**Selecting one of the crystals that contain zirconium by its volume per atom**

This memo covers a search through 10 crystals that contain zirconium for a volume per atom of 10.7 Å³, with a tolerance of 0.5 Å³. I run PET-OMat-S calculations in UPET on one candidate at a time. The table below gives the known mean atomic mass of each candidate.

```json
[
  {"candidate": "KLaZr2Se6 (P4/mmm)", "mean atomic mass (u)": 83},
  {"candidate": "Zr2Hf3C4N (Cm)", "mean atomic mass (u)": 78},
  {"candidate": "Zr4CN2 (I4/mmm)", "mean atomic mass (u)": 58},
  {"candidate": "ZrNb2 (cubic Laves)", "mean atomic mass (u)": 92},
  {"candidate": "ZrHfSi3Ge (C2)", "mean atomic mass (u)": 71},
  {"candidate": "ZrHfSe4 (P-4m2)", "mean atomic mass (u)": 98},
  {"candidate": "ZrCrCN (P3m1)", "mean atomic mass (u)": 42},
  {"candidate": "ZrMnO3 (R-3)", "mean atomic mass (u)": 39},
  {"candidate": "ZrTi2NbN4 (P4/mmm)", "mean atomic mass (u)": 42},
  {"candidate": "Zr6HfRuN8 (P2/m)", "mean atomic mass (u)": 59}
]
```

For crystals that contain zirconium, earlier results link a higher mean atomic mass to a larger volume per atom in most cases. That guided which candidate I took.

For Zr4CN2, the first candidate, I get 14.2 Å³. Since the result is above the target, I picked a crystal with a lower mean atomic mass: ZrCrCN, at 42 u. It gives 11.2 Å³. This is the crystal I was looking for, so the search ends here.